Among 10 sheets that contain aluminium, one is sought whose in-plane Young's modulus equals 105 N/m within 1 N/m. Each candidate is calculated in turn with MACE-MPA-0 in MACE 0.3.16.

For each candidate, the mean nearest-neighbour distance has already been calculated. These values are given in the table that follows.

```
candidate,mean nearest-neighbour distance (Å)
Al4TeSeS2,2.40
AlGa3TeSeS2,2.44
Al2TeSe,2.56
Al6Te3SeS2,2.51
Al2TeS,2.51
Al6Te3Se2S,2.52
AlN,1.80
Al2SeS,2.40
Al3GaTeSeS2,2.43
Al2Ga2TeSeS2,2.44
```

Among sheets that contain aluminium, a larger mean nearest-neighbour distance has mostly gone with a lower in-plane Young's modulus in earlier results, and the search makes use of this. The first candidate is Al2TeSe, whose in-plane Young's modulus comes out as 48 N/m. This is too low, so the next candidate should have a smaller mean nearest-neighbour distance: AlN, with 1.80 Å. It gives 105 N/m. Since this result is within the tolerance of the target value, the search among the candidates is complete.